Using PBE in VASP, we calculate the effective hole mass of 13 crystals of space group Cm one at a time until we find one that reaches 0.357 mₑ within 0.050 mₑ. Each candidate's band gap is already available from earlier calculations, and the table below sets these values out.

| candidate | band gap (eV) |
|---|---|
| YAl3P4 | 1.6 |
| AlGaIn4P6 | 0.8 |
| HfSiN2O | 3.2 |
| Ga2B3P2N3 | 1.1 |
| Al2In3AsP4 | 1.1 |
| Zn3HgS4 | 1.1 |
| SrSiGe2S5 | 0.9 |
| AlGa4N5 | 2.0 |
| NaLiSi2Ge2N6 | 3.3 |
| Zn2Cd3HgTe6 | 0.3 |
| ZnCd4HgS6 | 0.8 |
| Na3Tl2Ag3Se4 | 1.1 |
| InP2N3 | 0.5 |

Among crystals of space group Cm, a larger band gap has mostly gone together with a larger effective hole mass in earlier results. We use this trend to decide which candidate to try next.

The first candidate is NaLiSi2Ge2N6, and the calculation gives an effective hole mass of 1.629 mₑ. As the last result is too high, we pick AlGaIn4P6, whose band gap of 0.8 eV is smaller, and find 0.165 mₑ. To raise the result, a candidate with a larger band gap is selected: Ga2B3P2N3 (1.1 eV), giving 0.366 mₑ. The result lies close enough to the target of 0.357 mₑ, and this crystal is therefore the one sought.